Among 10 crystals that contain tellurium, one with a minimum direct gap of 3.4 eV, within 0.1 eV, is sought. Calculations use PBEsol0 in VASP, one candidate per run. The crystal structures were relaxed beforehand with a different method, r2SCAN.

For guidance, the already known mean atomic mass of the candidates is tabulated below.

```
candidate         mean atomic mass (u)
Ge3TeSe2 (C2/c)                  83.91
Zn5TeSe4 (I-4m2)                 77.04
Mg5TeSe4 (I-4m2)                 56.50
AgInTe2 (I-42d)                 119.47
NaAuTe4 (P2/c)                  121.73
LiAuTe4 (P2/c)                  119.05
Pb3TeSe2 (C2/c)                 151.19
Hg5TeSe4 (I-4m2)                144.64
CdHgTeSe (R3m)                  129.89
InCuTe2 (I-42d)                 108.39
```

For crystals that contain tellurium, earlier results show that those with a higher mean atomic mass mostly have a smaller minimum direct gap. The next candidate is chosen on this basis.

The search starts with Hg5TeSe4, which gives 0.4 eV.

To raise the value, a crystal with a lower mean atomic mass is taken: Zn5TeSe4, at 77.04 u. Its result is 2.6 eV.

The result is below the target, so the next candidate has a lower mean atomic mass: Mg5TeSe4, at 56.50 u. It gives 3.5 eV.

The target of 3.4 eV is met by this crystal, and the search stops here.